# Target shortest interatomic distance of BN (zinc blende): search over pressure

Sought: the pressure that gives BN (zinc blende) a shortest interatomic distance of 1.558 Å, within 0.002 Å. All runs were made with PBE in the unnamed plane-wave code. No settings other than -2, -1, 0, 0.7, 1.8, 4.2, 9, 18, 30, 45 and 60 GPa were considered in the calculations.

The first run, at 0 GPa, gives 1.569 Å. The next run used 18 GPa, which gave 1.546 Å. This setting was chosen on the side indicated by physics, since pressure usually brings the atoms closer together and the preceding value was too high.

By a linear estimate from the last two runs, the target lies at about 8.61 GPa. The run is made at the nearest available setting, 9 GPa, and gives 1.557 Å. The target 1.558 Å is thereby reached within the tolerance, and no further runs were made.